# Tuning the density of Sc4InN5 (C2/m) through the strain along [100] under uniaxial stress

To find the strain along [100] under uniaxial stress that gives Sc4InN5 (C2/m) a density of 5.096 g/cm³ (within 0.006 g/cm³), I ran CP2K with PBE at several settings. We can only run it at -2, -1, 0, +1 and +2 %.

I began with a run at -1 %. It came out at 5.146 g/cm³. The value so far is too high. We know that stretching a crystal usually lowers its density. So I tried +1 % next. It gives 5.082 g/cm³. The target lies between the results at -1 % and +1 %. So I tried 0 %, which lies between them. It gave 5.114 g/cm³. The search ends without a match. The target of 5.096 g/cm³ lies between the results for 0 % and +1 %, which are neighbouring settings. Both miss the tolerance. +1 % comes closest, with 5.082 g/cm³. A line between the two points gives about +0.6 %.